**InSiPb (P6_3/mmc): density against pressure**

The density of InSiPb (P6_3/mmc) should come to 7.670 g/cm³, within 0.010 g/cm³. Runs with PBE in VASP search for the pressure that gives it. We can run at 0, 0.5, 1 and 1.5 GPa only.

At 0.5 GPa, the first run gives 7.759 g/cm³.

The current result is too high. This points to 0 GPa, because pressure raises the density, and the run at 0 GPa gives 7.677 g/cm³.

The target, 7.670 g/cm³, is reached within tolerance, so the search ends here after two runs.